The strain along [010] under uniaxial stress at which the static permittivity of HfO2 (Pnma) comes to 25.77, within 0.06, is sought. Calculations were performed with PBEsol in the unnamed code. No settings other than -3, -2, -1 and 0 % were considered in the calculations.

A first run is made at -1 %. It gives 25.34. This is too low, and the direction cannot be told from one run, so a second run is made at 0 %, giving 25.79.

This value lies within the tolerance, so the search was concluded after two runs. By interpolation between the runs, a value of exactly 25.77 corresponds to about -0.04 %.